## Screening crystals that contain boron by shear modulus

The task is to find which of 14 crystals that contain boron has a shear modulus of 250.1 GPa, within 9.0 GPa. The shear modulus is calculated with PBEsol in Quantum ESPRESSO, one candidate at a time.

Earlier calculations give the formation energy of every candidate. These values are collected in the following table.

| candidate | structure | formation energy (eV/atom) |
|---|---|---|
| Al3B2As3P2 | R3m | −0.13 |
| Ta2MoB6 | R-3m | −0.58 |
| GaB3N4 | P-43m | −0.86 |
| ZrHf2B6 | R-3m | −1.08 |
| In2BAsP2 | I-4m2 | 0.09 |
| TiTa2B6 | R-3m | −0.88 |
| Al2BSb2As | I-4m2 | 0.07 |
| TaMo2B6 | R-3m | −0.48 |
| LiGeBSe4 | I-4 | −0.43 |
| B6SbAsP4 | C222 | −0.16 |
| CoW2B2 | Immm | −0.52 |
| AlFe3B | Pm-3m | −0.16 |
| Ga2BP3 | Imm2 | −0.29 |
| Ti2TaB6 | R-3m | −1.03 |

For crystals that contain boron, previous results indicate that the formation energy and the shear modulus tend to move in opposite directions, those with a higher formation energy mostly having a lower shear modulus. We use this to pick candidates.

Starting with B6SbAsP4, we find a shear modulus of 137.1 GPa. Too low. Following the rule of thumb, we choose Ta2MoB6, whose formation energy of −0.58 eV/atom is lower, and find 194.2 GPa. Joining the last two results by a straight line, we expect the target at a formation energy of about −0.99 eV/atom. Among those left, Ti2TaB6 (−1.03 eV/atom) is nearest and gives 261.2 GPa. The two latest results, taken on a straight line, point to a formation energy of roughly −0.96 eV/atom. We choose TiTa2B6, whose formation energy of −0.88 eV/atom is the nearest remaining, and obtain 247.8 GPa. With this, the crystal that matches the target of 250.1 GPa has been found.